The aim is to find, among 11 crystals of space group R3m that contain arsenic, a crystal whose lattice parameter a is 3.9698 Å, to within 0.0200 Å. Candidates are calculated one after the other using optB88-vdW in VASP 6.6.1. The table below gives the known mean atomic mass for each candidate.

| candidate | mean atomic mass (u) |
|---|---|
| Ga2SbAs | 84.03 |
| ScZnAsSe | 66.06 |
| ZnInAsSe | 83.52 |
| ZnBiAsSe | 107.06 |
| ZnRuAs2 | 79.07 |
| B2SbAs | 54.58 |
| AlInAs2 | 72.91 |
| Ga2AsN | 57.09 |
| ZnPtAs2 | 102.58 |
| ZnTlAsSe | 105.91 |
| Ga2AsP | 61.34 |

In earlier results for crystals of space group R3m that contain arsenic, the ones with a higher mean atomic mass mostly had a larger lattice parameter a as well. This serves as a guide for the search.

1. A first calculation for ZnTlAsSe yields a lattice parameter a of 4.3016 Å.
2. That is above the target. Next comes ZnInAsSe, with a lower mean atomic mass of 83.52 u, and it gives 4.2373 Å.
3. Since the result is above the target, a crystal with a lower mean atomic mass comes next. Ga2AsP, at 61.34 u, gives 3.9727 Å.

Ga2AsP meets the target with 3.9727 Å, after three runs in all.